At which thickness of a film with (10-10) faces does the band gap of AlAs (wurtzite) come to 2.608 eV, within 0.050 eV? Calculations with rev-vdW-DF2, run in CP2K, are used to find out. The crystal structures were relaxed beforehand with r2SCAN. Results can only be obtained for 3.5, 6.9, 10.4 and 13.9 Å.

The first run, at 6.9 Å, gives 1.689 eV. As the result is too low and the direction is not yet known, a further run is made at 10.4 Å. This gives 1.624 eV.

The last step went the wrong way, so the next run is at 3.5 Å, on the other side. It gives 2.574 eV. This lies within the tolerance, so the search ends here.

For reference, the runs are summarised here in the sequence in which they were made.

```
thickness (Å),band gap (eV)
6.9,1.689
10.4,1.624
3.5,2.574
```